This search looks for the pressure that brings the lattice parameter c of TiNbGe2 (Cmmm) to 7.48 Å within 0.01 Å. All runs use r2SCAN in VASP. At present, the calculations can be carried out at 0, 2.5, 5, 7.5 and 10 GPa only.

The first run, at 2.5 GPa, gives 7.56 Å.

The value so far is too high. Because pressure usually shortens the lattice parameters, the next run uses 7.5 GPa, which gives 7.51 Å.

Following a linear estimate from the last two results, the target lies near 10.5 GPa, so the next run is at 10 GPa. It gives 7.48 Å.

This lies within the tolerance, so the search ends here.